Among 11 films with (010) faces that contain antimony, which one comes to an ionisation energy of 4.94 eV, within 0.02 eV? To find out, r2SCAN calculations are run in VASP, one crystal at a time. The table below collects the mean nearest-neighbour distance for every candidate, as found in earlier calculations.

```
candidate,crystal structure,film,mean nearest-neighbour distance (Å)
Al4SbAs3(010),Cm,6.2 Å,2.4658
KSb2(010),C2/m,8.4 Å,3.0499
GeSnSb2Te5(010),Cm,6.2 Å,2.7846
Ga3Sb2As(010),Imm2,6.3 Å,2.5354
AlInBSb3(010),Cm,4.2 Å,2.3910
Al2InSb3(010),Imm2,13.3 Å,2.6903
Al2GaInSb4(010),Cm,11.0 Å,2.6753
Al3Ga3Sb2As3P(010),Cm,12.3 Å,2.4454
Al4GaSb4As(010),Cm,8.7 Å,2.5687
AlIn2SbAs2(010),Imm2,6.4 Å,2.6111
GaAlSb2(010),Pmc2_1,7.5 Å,2.6295
```

To choose among the candidates, we use what earlier results show for films with (010) faces that contain antimony: a larger mean nearest-neighbour distance mostly comes with a lower ionisation energy.

First calculated: Al4SbAs3(010), giving 5.47 eV. Too high, so a larger mean nearest-neighbour distance is wanted next. Al2InSb3(010), with 2.6903 Å, gives 4.94 eV. So this crystal meets the target 4.94 eV, and no further candidates need to be checked.